**Finding the biaxial strain in the (0001) plane at which AlBPN (P-6m2) reaches a chosen volume per atom**

Suppose we need AlBPN (P-6m2) with a volume per atom of 14.3 Å³, within 0.1 Å³. Which biaxial strain in the (0001) plane achieves this? Calculations with PET-OMat-S+D3(BJ) in UPET will tell. Calculations are available only at the following settings: -2.4, -1.6, -0.8 and 0 %.

A first calculation at -1.6 % returns 13.8 Å³.

Physics tells us that stretching a crystal usually gives it more volume. With the current value too low, the search moves to 0 %, which gives 14.3 Å³. With 14.3 Å³ at 0 %, the target is met. In total, two runs were needed.